This section looks for the share of S replaced by Se at which the density of ZrHfSi2S2 (P4mm) comes to 6.49 g/cm³ (to within 0.04 g/cm³). The calculations use PBE in the unnamed code. The choice of settings is limited to 0, 25, 50, 75 and 100 %, and no further values can be calculated.

The first run, at 100 %, gives 7.05 g/cm³.

With the first setting already at the limit of the range and its result too high, every remaining candidate lies on one side. Next in line is 75 %, with a result of 6.90 g/cm³.

The last two points, joined by a straight line, reach the target at about 7 %. The closest available setting, 0 %, gives 6.36 g/cm³.

A linear estimate from the last two runs puts the target at roughly 18 %. We therefore run at 25 %, the closest available setting, and obtain 6.58 g/cm³.

The search ends without a setting that fits. Between 0 % and 25 %, which sit next to each other among the available settings, the results bracket 6.49 g/cm³ but both miss the tolerance. The nearer one is 25 %, giving 6.58 g/cm³, and a straight-line estimate places the target at about 15 %.